We go through 9 crystals of space group P6/mmm that contain carbon one at a time, computing the density with PBE+D3(BJ) in the unnamed plane-wave code, until one lands within 0.040 g/cm³ of 2.135 g/cm³. For guidance we list the known mean atomic mass of each candidate:

| candidate | mean atomic mass (u) |
|---|---|
| HC2 | 8.3 |
| NaC8 | 13.2 |
| TiC8 | 16.0 |
| PCS4 | 28.5 |
| NaC12 | 12.9 |
| KC2 | 21.0 |
| SiC2 | 17.4 |
| C | 12.0 |
| CaC8 | 15.1 |

Among crystals of space group P6/mmm that contain carbon, a higher mean atomic mass mostly goes with a higher density, according to earlier results. The search uses this to pick candidates.

1. NaC12 goes first, with a density of 2.248 g/cm³.
2. That is too high, so we move to a crystal with a lower mean atomic mass: C, at 12.0 u. It gives 2.125 g/cm³.

That settles it. This crystal is the one sought, found after two runs.